Here, 14 films that contain antimony are candidates. One of them should have a minimum direct gap of 1.68 eV, within 0.05 eV. The candidates are calculated one by one with r2SCAN, using the unnamed plane-wave code.

Values of mean nearest-neighbour distance from earlier calculations are available for all candidates. They are shown here.

```json
[
  {"candidate": "MgSb2O6(100)", "crystal structure": "P4_2/mnm", "film": "7.0 Å", "mean nearest-neighbour distance (Å)": 1.944},
  {"candidate": "Li9Bi2Sb(001)", "crystal structure": "Immm", "film": "7.0 Å", "mean nearest-neighbour distance (Å)": 2.742},
  {"candidate": "ZnSb(001)", "crystal structure": "Pbca", "film": "4.0 Å", "mean nearest-neighbour distance (Å)": 2.515},
  {"candidate": "AuSbTe(110)", "crystal structure": "C2/c", "film": "8.4 Å", "mean nearest-neighbour distance (Å)": 2.698},
  {"candidate": "In5Sb2AsP2(010)", "crystal structure": "Cm", "film": "6.5 Å", "mean nearest-neighbour distance (Å)": 2.617},
  {"candidate": "Mg2SbN3(100)", "crystal structure": "Cmc2_1", "film": "10.3 Å", "mean nearest-neighbour distance (Å)": 1.992},
  {"candidate": "In2SbAs(110)", "crystal structure": "I-42d", "film": "6.7 Å", "mean nearest-neighbour distance (Å)": 2.682},
  {"candidate": "GaIn4Sb5(100)", "crystal structure": "I-4m2", "film": "4.6 Å", "mean nearest-neighbour distance (Å)": 2.746},
  {"candidate": "AgSbS(100)", "crystal structure": "Pnma", "film": "18.5 Å", "mean nearest-neighbour distance (Å)": 2.461},
  {"candidate": "CdSb(010)", "crystal structure": "Pbca", "film": "8.4 Å", "mean nearest-neighbour distance (Å)": 2.797},
  {"candidate": "InSb(110)", "crystal structure": "zinc blende", "film": "9.1 Å", "mean nearest-neighbour distance (Å)": 2.824},
  {"candidate": "KAgSb2S4(100)", "crystal structure": "C2", "film": "10.2 Å", "mean nearest-neighbour distance (Å)": 2.531},
  {"candidate": "La2SbTe3(100)", "crystal structure": "P4/nmm", "film": "8.8 Å", "mean nearest-neighbour distance (Å)": 3.120},
  {"candidate": "Al2GaInSbAs3(010)", "crystal structure": "Cm", "film": "4.2 Å", "mean nearest-neighbour distance (Å)": 2.451}
]
```

Among films that contain antimony, a larger mean nearest-neighbour distance has mostly been found together with a smaller minimum direct gap. The choice of candidates is guided by this. The search begins with Li9Bi2Sb(001). It gives 0.86 eV. This is too low. So a crystal with a smaller mean nearest-neighbour distance is taken next: Al2GaInSbAs3(010), with 2.451 Å. It gives 2.09 eV. A linear estimate points to a mean nearest-neighbour distance of about 2.548 Å. Among the remaining crystals, KAgSb2S4(100) is closest (2.531 Å). For it, 1.70 eV is found. This crystal is accordingly the one looked for, and no further crystals are examined.